Search over pressure for a target minimum optical phonon frequency in H2C5S2BrN2 (P2_1/c)

The task is to find the pressure at which the minimum optical phonon frequency of H2C5S2BrN2 (P2_1/c) reaches 41.33 cm⁻¹, within 0.20 cm⁻¹, using r2SCAN+D3(BJ) calculations in the unnamed plane-wave code. Only the settings 0, 1, 2, 3 and 4 GPa were available for the runs.

The search begins at 1 GPa, with a result of 35.56 cm⁻¹. The result lies below the target. To find out which way to move, the next run is made at 2 GPa, which gives 39.90 cm⁻¹. The direction was right, the distance not. At 4 GPa, further on, the result is 41.90 cm⁻¹. Drawing a straight line through the last two results puts the target at about 3.4 GPa. Of the available settings, 3 GPa is nearest, and it gives 41.35 cm⁻¹. Here the target of 41.33 cm⁻¹ is met within the tolerance, after four runs in total.